There are 13 crystals that contain oxygen to choose from, and the one wanted has a shear modulus of 88.91 GPa, to within 3.00 GPa. Its shear modulus is found by calculations with PBE in VASP, done for one candidate after another. Earlier calculations give the formation energy for every candidate, as shown in the following table.

| candidate | formation energy (eV/atom) |
|---|---|
| ZnGeO3 (R-3) | -1.55 |
| ScAlCu2O4 (P-3m1) | -2.16 |
| Ba2GdSbO6 (Fm-3m) | -2.65 |
| Li2Ag2SO (Immm) | -0.86 |
| Sr2MgWO6 (Fm-3m) | -2.76 |
| LiInO2 (Cmmm) | -1.68 |
| Sr2TiPbO6 (P4mm) | -2.38 |
| Sr2ZrSnO6 (P4/mmm) | -2.74 |
| Li2NbPO6 (R3) | -2.28 |
| NaZr2BiO6 (C2/m) | -2.52 |
| TiBiO3 (cubic perovskite) | -1.98 |
| MgCdSn2O6 (R3) | -1.75 |
| HfGeO4 (P2_1/c) | -2.51 |

For crystals that contain oxygen, previous calculations suggest that a higher formation energy usually goes together with a smaller value of the shear modulus. The search made use of this trend.

The search starts with TiBiO3, which gives 43.86 GPa. Since the result is below the target, a crystal with a lower formation energy is chosen next. This is Sr2ZrSnO6, whose formation energy is -2.74 eV/atom, and it gives 87.83 GPa. This result is close enough to the target of 88.91 GPa, so the search ends with this crystal after two runs.